Which of the point defects in crystals that contain titanium has the defect formation energy we want?

We search 13 point defects in crystals that contain titanium for one with a defect formation energy of 2.846 eV, allowing 0.100 eV either way. Each candidate is calculated on its own, with PBEsol in Quantum ESPRESSO 7.5.

The table below lists the outward shift of the neighbours for each candidate, taken from earlier calculations.

```json
[
  {"candidate": "TiRuO4", "crystal structure": "P-42_1m", "defect": "O vacancy (next to 1 Ru and 2 Ti), cell of 23 atoms", "mean outward shift of neighbours (Å)": 0.24},
  {"candidate": "ZrTiMn2O6", "crystal structure": "R3", "defect": "Zr vacancy, cell of 39 atoms", "mean outward shift of neighbours (Å)": 0.21},
  {"candidate": "ZrTi2N3", "crystal structure": "P-3m1", "defect": "N vacancy (next to 6 Ti), cell of 23 atoms", "mean outward shift of neighbours (Å)": 0.07},
  {"candidate": "TiNb2AlC2", "crystal structure": "P3m1", "defect": "Al-on-Ti antisite (6-fold site), cell of 48 atoms", "mean outward shift of neighbours (Å)": -0.01},
  {"candidate": "Ti3InN4", "crystal structure": "Pm-3m", "defect": "N vacancy (next to 2 In and 4 Ti), cell of 31 atoms", "mean outward shift of neighbours (Å)": -0.07},
  {"candidate": "TiNiSi2", "crystal structure": "P4/mmm", "defect": "Ni vacancy, cell of 31 atoms", "mean outward shift of neighbours (Å)": -0.01},
  {"candidate": "TiN", "crystal structure": "Immm", "defect": "N vacancy, +1% biaxial strain in the (110) plane, cell of 31 atoms", "mean outward shift of neighbours (Å)": 0.10},
  {"candidate": "TiTaNbN3", "crystal structure": "Pmm2", "defect": "Ta vacancy, cell of 23 atoms", "mean outward shift of neighbours (Å)": 0.11},
  {"candidate": "TiTaNbC3", "crystal structure": "Imm2", "defect": "Nb-on-Ti antisite, cell of 30 atoms", "mean outward shift of neighbours (Å)": 0.03},
  {"candidate": "Zr3Ti5N4", "crystal structure": "Amm2", "defect": "N vacancy (next to 4 Ti and 2 Zr), cell of 23 atoms", "mean outward shift of neighbours (Å)": 0.05},
  {"candidate": "Hf2Ti2NbN5", "crystal structure": "Cm", "defect": "Ti-on-Hf antisite (site 2 of 2), cell of 30 atoms", "mean outward shift of neighbours (Å)": -0.03},
  {"candidate": "ZrTi5N6", "crystal structure": "P-3m1", "defect": "Ti vacancy (site 1 of 3), cell of 47 atoms", "mean outward shift of neighbours (Å)": 0.08},
  {"candidate": "TiWSi2", "crystal structure": "Pmm2", "defect": "W vacancy, cell of 31 atoms", "mean outward shift of neighbours (Å)": -0.04}
]
```

Earlier results for point defects in crystals that contain titanium show that those with a larger outward shift of the neighbours mostly have a higher defect formation energy. We use this to guide our choice. For the N vacancy in Ti3InN4, the first one we try, the defect formation energy is 1.249 eV. That is too low, so next we try a crystal with a larger outward shift of the neighbours: the Nb-on-Ti antisite in TiTaNbC3, whose outward shift of the neighbours is 0.03 Å. It gives 0.819 eV. This time the rule of thumb did not work: the result for the Nb-on-Ti antisite in TiTaNbC3 moved away from the target. Other things besides the outward shift of the neighbours matter, and the search goes on. Since the result is too low, the next candidate should have a larger outward shift of the neighbours. We take the Ta vacancy in TiTaNbN3 (0.11 Å) and get 3.000 eV. Following a straight line through the two latest results, we want an outward shift of the neighbours near 0.10 Å. The N vacancy in TiN, with 0.10 Å, is the closest one left. It gives 2.915 eV. So this is the crystal we were looking for, and the search stops here after four runs.